The aim was to find the biaxial strain in the (001) plane that brings the strain normal to the plane of KNa2Sb (Heusler) to 0.767 %, within 0.100 %. I calculated it with PBEsol in VASP. The answer has to come from runs at -1.6, -0.8, +0.8 and +1.6 %, as I cannot run at any other setting.

A first calculation at -1.6 % gives 1.450 %.

The current value is too high. From physics, a crystal that is stretched in a plane usually gets thinner across it. The next setting is therefore -0.8 %, and there the value is 0.709 %. This is within the tolerance, so I ended the search here.